The question here is at which pressure the minimum direct gap of HfO2 (fluorite) reaches 4.08 eV, within 0.01 eV. We answer it with MS2 calculations in GPAW. The settings we can run are 0, 4, 8 and 12 GPa, and those are the only ones available to us.

Starting at 0 GPa, we get 4.00 eV. Since the first run sat at one end of the range and its value was already too low, there is only one direction left to go. So we move to 4 GPa, which gives 4.04 eV.

The linear estimate from the last two runs is about 8.0 GPa. We take 8 GPa, the nearest setting we have, which gives 4.08 eV. The answer is 8 GPa, with 4.08 eV. That makes three runs altogether.